The task is to find, among 12 crystals of three elements, one with an elastic constant C11 of 79.5 GPa, to within 10.0 GPa. Each candidate needs its own SevenNet-l3i5+D3(BJ) calculation in SevenNet 0.13.0. Previous calculations supply the volume per atom of all candidates, listed below.

| candidate | volume per atom (Å³) |
|---|---|
| YPdSb (half-Heusler) | 23.185 |
| LaLuO3 (P3m1) | 14.386 |
| NaSbSe2 (R-3m) | 24.899 |
| HfSi5C6 (P3m1) | 11.143 |
| LuScF6 (P-3m1) | 12.928 |
| Li3AgCl4 (R-3m) | 17.279 |
| Ga4TeSe3 (P3m1) | 26.245 |
| YPtSb (half-Heusler) | 23.379 |
| AlInO3 (R32) | 10.709 |
| Sc3SbO6 (R3) | 12.448 |
| Ge5SnN8 (I-4) | 12.020 |
| Al4GaP5 (I-4) | 20.189 |

Past results for crystals of three elements guide the search. In these crystals a larger volume per atom mostly means a lower elastic constant C11.

1. The first candidate is YPtSb, and its elastic constant C11 comes out as 158.8 GPa.
2. Too high, so you choose Ga4TeSe3, whose volume per atom is larger at 26.245 Å³. The calculation gives 63.2 GPa.
3. A straight line through the last two results puts the target at a volume per atom of about 25.756 Å³. Of the candidates left, NaSbSe2 comes nearest with 24.899 Å³, and it gives 74.0 GPa.

The value is close enough to 79.5 GPa, so this crystal is the answer.